Among 16 crystals that contain indium, I looked for one with a density of 6.62 g/cm³, give or take 0.20 g/cm³. Each candidate was calculated separately with MACE-MPA-0 in MACE 0.3.16. Here are the candidates with their known mean atomic mass:

| candidate | structure | mean atomic mass (u) |
|---|---|---|
| Al4Ga3InN8 | P-4 | 34 |
| Y2Sc3Al2InN8 | Pmm2 | 37 |
| Sc2AlInSe6 | R3 | 71 |
| YAlInN3 | C2/m | 45 |
| GaIn4N5 | R-3m | 60 |
| Al5In2BN8 | P3m1 | 30 |
| Sc2Al2InN5 | R-3m | 33 |
| InBi | Immm | 162 |
| AlIn2Bi3 | P3m1 | 147 |
| In3Sn | I4/mmm | 116 |
| In2Ni3Cu3 | R-3m | 75 |
| Al3InN4 | R-3m | 31 |
| InAlSb2 | R-3m | 96 |
| Y3Sc2InN6 | Cm | 46 |
| Y2GaInN4 | P2/m | 52 |
| LiMg6InO8 | P4/mmm | 25 |

Among crystals that contain indium, the earlier data show mean atomic mass and density mostly rising together: a higher mean atomic mass usually means a higher density. The choice of candidates follows that.

YAlInN3 comes first, at 6.11 g/cm³. Too low. Moving to a higher mean atomic mass, the next candidate is GaIn4N5 (60 u), which gives 8.08 g/cm³. That's too high, so next is a crystal with a lower mean atomic mass: Y3Sc2InN6, at 46 u. It gives 5.75 g/cm³. Drawing a straight line through the previous two points, the target should be near a mean atomic mass of 51 u. The nearest remaining candidate is Y2GaInN4, at 52 u, which gives 6.65 g/cm³. This one meets the target of 6.62 g/cm³, so the search ends here after four runs.